We look for a crystal among 14 crystals that contain magnesium whose bulk modulus is 94.51 GPa, to within 4.00 GPa. Candidates are calculated one by one with SevenNet-0 in SevenNet. The formation energy of each candidate is known from earlier calculations and is listed below.

| candidate | formation energy (eV/atom) |
|---|---|
| Sr3MgO4 (P4/mmm) | -2.590 |
| MgIn2Cd2SiO8 (Cm) | -1.794 |
| Mg3Bi2 (P-3m1) | -0.181 |
| MgZn5Te6 (R3) | -0.559 |
| Mg3TeS2 (P3m1) | -1.193 |
| MgHgO2 (Pmn2_1) | -1.413 |
| Mg6Cd2CN (P4/mmm) | -0.103 |
| Mg2Zn3O5 (R3m) | -1.941 |
| Mg3ZnCdO5 (Cm) | -2.079 |
| MgZnHgTe3 (Cm) | -0.511 |
| MgZnF4 (Cmmm) | -2.892 |
| Mg2TiSiO6 (R-3) | -2.820 |
| MgZn2Cd2O5 (Cm) | -1.515 |
| Mg5SnO6 (C2/m) | -2.283 |

Among crystals that contain magnesium, a higher formation energy has mostly gone with a lower bulk modulus in earlier results. We use this to pick the next candidate. First we calculate Mg6Cd2CN, which gives 66.93 GPa. Too low. Moving to a lower formation energy, the search takes MgZn5Te6, at -0.559 eV/atom, which returns 40.96 GPa. MgZn5Te6 moves the result away from the target, against what its formation energy would suggest. The search continues with this in mind. Since the value falls short of the target, MgIn2Cd2SiO8 was taken next because of its lower formation energy of -1.794 eV/atom. The result is 125.38 GPa. A straight line through the last two results puts the target at a formation energy of about -1.342 eV/atom. Of the remaining candidates, MgHgO2 comes nearest (-1.413 eV/atom), and it gives 91.83 GPa. This is the crystal we were looking for, and the search ends here.